The aim is the share of Te replaced by Se that brings the band gap of SrTe (rock salt) to 1.91 eV within 0.04 eV. The calculations use PBE in CP2K 2026.2. Calculations are available only at 0, 25, 50, 75 and 100 %.

Starting at 25 %, we obtain 2.05 eV. With the value too high and only one point available, the direction is unclear. A second run at 75 % gives 2.40 eV. A straight line through the two most recent points meets the target near 5 %. The run at 0 %, the nearest possible setting, yields 1.89 eV. With this, the search for 1.91 eV is complete after three runs.